Searching crystals that contain aluminium for a wanted shear modulus

The goal is a shear modulus of 73 GPa, within 3 GPa. The candidates are 10 crystals that contain aluminium. We calculate them one after the other with PET-MAD-S 1.6, using UPET 0.3.1. Earlier calculations provide one more number per candidate, the mean nearest-neighbour distance. See the table.

| candidate | mean nearest-neighbour distance (Å) |
|---|---|
| Al3In4P7 (R3m) | 2.439 |
| Al2Ga3SbAs4 (R3m) | 2.475 |
| BaLaAl2Ge2 (Pmm2) | 2.794 |
| Al5Sb3As2 (R3m) | 2.550 |
| Zr4Al2CN (P-3m1) | 2.460 |
| Al2In2Bi3P (Pmm2) | 2.633 |
| Al2BAs3 (P3m1) | 2.271 |
| Al4CuPt (R-3m) | 2.510 |
| Ti4AlInC2 (P-6m2) | 2.321 |
| AlIn5As2P4 (Cm) | 2.509 |

Which candidate comes next? For crystals that contain aluminium, earlier results help. A larger mean nearest-neighbour distance there mostly means a lower shear modulus.

First we calculate Ti4AlInC2. Its shear modulus is 104 GPa. The result is too high, so we go to a larger mean nearest-neighbour distance. The next candidate is Al5Sb3As2 (mean nearest-neighbour distance 2.550 Å). We get 31 GPa. A straight line through the last two results puts the target at a mean nearest-neighbour distance of about 2.418 Å. Of the crystals left, Al3In4P7 comes nearest, with 2.439 Å. It gives 36 GPa. The target was 73 GPa. Based on the results and the rule behind the search, the mean nearest-neighbour distance of the wanted crystal should lie between 2.321 Å and 2.439 Å. No candidate left to try has a mean nearest-neighbour distance there. The nearest value came from Ti4AlInC2: 104 GPa.